## Screening of crystals of space group P31m for a chosen longitudinal speed of sound

I wanted to find which of 13 crystals of space group P31m has a longitudinal speed of sound of 8.827 km/s, within 0.200 km/s, calculating the longitudinal speed of sound for one candidate at a time with PBEsol in VASP.

The table below gives the mean nearest-neighbour distance of each candidate, taken from earlier calculations.

```
candidate     mean nearest-neighbour distance (Å)
AlB5N6                                       1.59
Mg6Te5Se                                     2.70
LiAl3Ag2Te6                                  2.73
Zn3Si2GeC3S3                                 2.04
AlGa2In3Sb6                                  2.70
Al2InSi3C3N3                                 1.87
CdHg5Se6                                     2.65
Ga3B3As5N                                    1.97
AlIn2Si3C3N3                                 1.88
Ge5SnC6                                      1.99
Zn6Se5S                                      2.39
AlGa2Ag3S6                                   2.40
AlGa3In2N6                                   1.95
```

Earlier results for crystals of space group P31m link the two properties: a larger mean nearest-neighbour distance mostly means a lower longitudinal speed of sound. I pick the candidate accordingly. My first calculation was for Zn6Se5S. It gave 4.501 km/s. The result is below the target. Next came Al2InSi3C3N3, with a smaller mean nearest-neighbour distance of 1.87 Å, which gave 9.436 km/s. From a straight line through the last two results, the target lies at a mean nearest-neighbour distance of about 1.93 Å. The run for AlGa3In2N6, the nearest remaining candidate at 1.95 Å, gave 6.829 km/s. Linear estimate: mean nearest-neighbour distance of about 1.89 Å. Nearest remaining candidate: AlIn2Si3C3N3, 1.88 Å. Result: 8.260 km/s. I stopped after four runs without finding the crystal. Given the search rule and my results, its mean nearest-neighbour distance should lie between 1.87 Å and 1.88 Å, and every untried candidate falls outside that range. The best I reached was 8.260 km/s for AlIn2Si3C3N3.